Among 12 crystals of space group P4/nmm that contain nitrogen, we look for one with a mean nearest-neighbour distance of 2.01 Å within 0.01 Å. The mean nearest-neighbour distance is calculated for one candidate at a time with MACE-MPA-0 in MACE 0.3.16.

The mean atomic mass is available for all candidates and appears in the following table.

| candidate | mean atomic mass (u) |
|---|---|
| MoSbN | 77.2 |
| YAlN2 | 36.0 |
| YScN2 | 40.5 |
| SrSnN2 | 58.6 |
| Nb2CN | 53.0 |
| LuN | 94.5 |
| TiTaN | 80.9 |
| ZrInN2 | 58.5 |
| SrTiN2 | 40.9 |
| TaNbN | 96.0 |
| TiAlN2 | 25.7 |
| ScAlN2 | 25.0 |

Earlier results for crystals of space group P4/nmm that contain nitrogen show that those with a higher mean atomic mass mostly have a larger mean nearest-neighbour distance. This guides the choice among the candidates.

The first candidate is MoSbN, with a mean nearest-neighbour distance of 2.10 Å. This result is too high, so the next candidate should have a lower mean atomic mass. It is ZrInN2, with a mean atomic mass of 58.5 u, and gives 2.32 Å. The result for ZrInN2 moved away from the target, against the rule of thumb. The mean atomic mass is therefore not all that counts. Since the value is too high, TiAlN2 is taken next for its lower mean atomic mass of 25.7 u. The result is 2.03 Å. The value lies above the target. The next choice is ScAlN2, with a lower mean atomic mass of 25.0 u. It gives 2.01 Å. The crystal therefore meets the target. No further candidates were examined.